### Target elastic constant C33 among crystals of three elements

Search over 15 crystals of three elements for an elastic constant C33 of 341.14 GPa within 10.00 GPa. Method: PET-OMAD-S in UPET, one candidate per run. Mean nearest-neighbour distance for each candidate, from earlier calculations:

```
candidate  structure  mean nearest-neighbour distance (Å)
BaSrGa10      P6/mmm                               2.8244
CdZnS2         P-4m2                               2.3817
VMoC2           R-3m                               2.0954
In7SbAs6       I-4m2                               2.6553
Hf3NbB8       P6/mmm                               2.0202
Tl3I2Br       P4/mmm                               3.4965
Al6RhIr        P-6m2                               2.6771
LuInN2        P4/mmm                               2.3284
Al2Cu5Pt        R-3m                               2.4707
YIn4N5          I4/m                               2.2825
Al2AsP           R3m                               2.3919
Al2W3Mo3         R32                               2.5399
Ba3AgN      P6_3/mmc                               2.8915
Al3Sb2P        I-4m2                               2.5342
Al2TeS2       I4_1md                               2.3364
```

In earlier results for crystals of three elements, mean nearest-neighbour distances and elastic constants C33 mostly move in opposite directions, a larger mean nearest-neighbour distance going with a lower elastic constant C33. This guides the choice. For Al2TeS2, tried first, the elastic constant C33 comes out at 47.70 GPa. Below the target, so a smaller mean nearest-neighbour distance is needed: Hf3NbB8, at 2.0202 Å, gives 346.41 GPa. This crystal is therefore the answer, found after two runs.